The question to be answered is which of 16 crystals of space group Cm has a density of 4.5 g/cm³, within 0.1 g/cm³. The density is calculated for one candidate at a time with PET-OMat-S+D3(BJ) in UPET 0.3.1.

The search is guided by the mean atomic mass, which is known for each candidate and given in the table below.

```
candidate    mean atomic mass (u)
Bi4TeSe3S2                    126
Sb3AsTe3Se3                   106
Ga2In4TeSe5                    93
Bi6Te3SeS5                    125
Cd4HgTeSe4                    109
Zr3SnO8                        43
Cd5HgTe3Se3                   115
In3AsP2                        80
BiSb3Te3S3                    105
AlGa4N5                        38
Al5Ga3Sb8                      82
AlGa5Sb6                       92
Sb2As2Te3S3                    87
AlGa3AsP3                      50
Al3Ga2InAs6                    65
W2SeS3                         90
```

Among crystals of space group Cm, a higher mean atomic mass has mostly been found to go with a higher density. The choice of candidates is guided accordingly.

A first calculation is made for In3AsP2, giving 5.0 g/cm³. As the result is too high, Al3Ga2InAs6 is taken next, its mean atomic mass of 65 u being lower. The calculation gives 4.6 g/cm³. This crystal meets the target within the tolerance, and no further candidates are examined after two runs.